## Tuning the band gap of MgZn3O4 (Pm): a search over share of Zn replaced by Cd

This entry records a search for the share of Zn replaced by Cd that brings the band gap of MgZn3O4 (Pm) to 0.27 eV, with a tolerance of 0.05 eV. Each run uses PBEsol in VASP. The settings open to calculation are limited to 0, 33.3, 66.7 and 100 %.

A first run at 66.7 % yields 0.47 eV. This lies above the target. To establish the direction, a second run is carried out at 33.3 %, which gives 0.73 eV.

A straight line through the last two runs reaches the target at about 92 %. The nearest available setting is 100 %, which gives 0.26 eV. The result is within the tolerance, and no further runs are needed.